**Finding a crystal with a given minimum direct gap among crystals of space group I-4m2**

This section searches 11 crystals of space group I-4m2 for one with a minimum direct gap of 0.781 eV, to within 0.040 eV. Candidates are calculated one at a time with WC in FLEUR MaX-R8.1. Structural relaxation had been carried out with r2SCAN before the properties were calculated. The following table gives the mean atomic mass of each candidate, which is known beforehand.

```
candidate,mean atomic mass (u)
Zn5TeSe4,77
YSc2InN4,44
SiGe,50
Ga3As2P,65
AlIn4P5,64
CaZn2O3,36
Sc2GeTe4,96
MgZn2O3,34
ZnCd2S3,64
Ga3B2N5,30
Si2C3,18
```

For crystals of space group I-4m2, it is known from earlier results that the mean atomic mass and the minimum direct gap mostly move in opposite directions: those with a higher mean atomic mass tend to have a smaller minimum direct gap. This served as a guide in choosing. Starting with AlIn4P5, the calculated minimum direct gap is 0.857 eV. The value exceeds the target, and the search therefore moves to a higher mean atomic mass. For Ga3As2P, with a mean atomic mass of 65 u, the result is 0.755 eV. With this result the search is complete: this crystal is the one that was looked for, and it took two runs to find it.